The question is at which share of Ca replaced by Sr the mean nearest-neighbour distance of Ca3AsBr3 (Pm-3m) reaches 2.97 Å, within 0.01 Å. Calculations with PBEsol in Quantum ESPRESSO answer it. Only the settings 0, 33.3, 66.7 and 100 % are available for runs.

At 100 %, the first run gives 3.09 Å. Step one took the extreme setting. The value came out too high. This leaves settings on a single side. 33.3 % is chosen next. The result is 2.97 Å. This value is within the tolerance around the target of 2.97 Å. The search is complete after two runs.